# Screening crystals with the spinel structure for a target maximum zone-centre phonon frequency without LO shift

The search looks among 10 crystals with the spinel structure for one with a maximum zone-centre phonon frequency without LO shift of 278 cm⁻¹, to within 20 cm⁻¹. Candidates are calculated one after the other with SevenNet-l3i5 in SevenNet 0.13.0. Earlier calculations give the volume per atom of each candidate, as listed below.

| candidate | volume per atom (Å³) |
|---|---|
| ZnGa2O4 | 10.81 |
| Mn2SiO4 | 11.05 |
| Mn2GeO4 | 11.70 |
| Mn2NiSe4 | 19.01 |
| Li2WO4 | 11.35 |
| Mn2NiTe4 | 23.83 |
| Al2CuSe4 | 20.96 |
| Cu2SnO4 | 11.77 |
| NiRh2O4 | 11.42 |
| Ti2FeS4 | 17.89 |

Earlier results for crystals with the spinel structure show that those with a larger volume per atom mostly have a lower maximum zone-centre phonon frequency without LO shift. This guides the choice of the next candidate.

First, Mn2GeO4 is calculated. Its maximum zone-centre phonon frequency without LO shift is 660 cm⁻¹. To bring the value down, a crystal with a larger volume per atom is chosen: Al2CuSe4, at 20.96 Å³. It gives 289 cm⁻¹. Since the value is within the tolerance, this crystal is the answer, and no further crystals need to be checked.